# MgHgS2 (P3m1): the share of S replaced by Se required for a given lattice parameter a

Calculations with PBEsol in VASP 6.6.1 were used to find the share of S replaced by Se at which MgHgS2 (P3m1) has a lattice parameter a of 4.29 Å, within 0.01 Å. The answer has to be looked for among 0, 16.7, 66.7, 83.3 and 100 %, since runs are possible at these settings only.

At 0 %, the first run gave 4.10 Å. Since the first run already used an extreme setting and its value came out too low, the search could only continue in one direction. The next run was made at 16.7 %, which gave 4.13 Å. The direction was right but the step too short, so the search went on to 66.7 %, which gave 4.23 Å. A straight line through the last two results gives about 97 % for the target. The nearest available setting is 100 %, which gave 4.29 Å. With this result the target of 4.29 Å is reached within the tolerance, and the search was ended after four runs.